**Finding the biaxial strain in the (001) plane that gives KCl (rock salt) the wanted minimum direct gap**

The aim is to locate the biaxial strain in the (001) plane for which KCl (rock salt) has a minimum direct gap of 5.21 eV, accurate to 0.01 eV, and VASP calculations at the PBE level serve this purpose. It should be kept in mind that the available settings are limited to -3.6, -2.4, -1.2 and 0 %.

The opening run is made at -2.4 % and returns 5.17 eV. Being too low, the value calls for a second run to find the direction, and at 0 % this yields 5.04 eV.

The last two results, joined by a straight line, point to a setting of about -3.1 %. The nearest one, -3.6 %, gives 5.23 eV. The target of 5.21 eV falls between the results for -3.6 % and -2.4 %, two neighbouring settings, and since neither is within the tolerance, the search concluded without a match. The closest result is that of -3.6 %, at 5.23 eV, while a straight line between the two points meets the target at about -3.2 %.